# Strain along [0001] under uniaxial stress as a handle on the mean nearest-neighbour distance of AlGa3Sb4 (R3m)

What we want is the strain along [0001] under uniaxial stress at which AlGa3Sb4 (R3m) has a mean nearest-neighbour distance of 2.698 Å, give or take 0.001 Å. To find it, we run PET-OMat-S calculations in UPET. Before guessing, remember that the setting can only be -2, -1, 0, +1 and +2 %, because those are the runs we are able to do.

We start at −2 % and get 2.665 Å. With the value too low, and given that stretching a crystal usually moves its atoms apart, the next setting to try is −1 %. It gives 2.679 Å. A straight line through the last two runs hits the target at about +0.4 %. The nearest available setting is 0 %, and there we get 2.692 Å.

We moved toward the target but fell short. Continuing in the same direction to +1 % gives 2.695 Å. Drawing a straight line through these two points, the target falls at roughly +2.0 %. We go to +2 %, the closest setting we can use, and get 2.698 Å. So we are within the tolerance of the target and can stop here.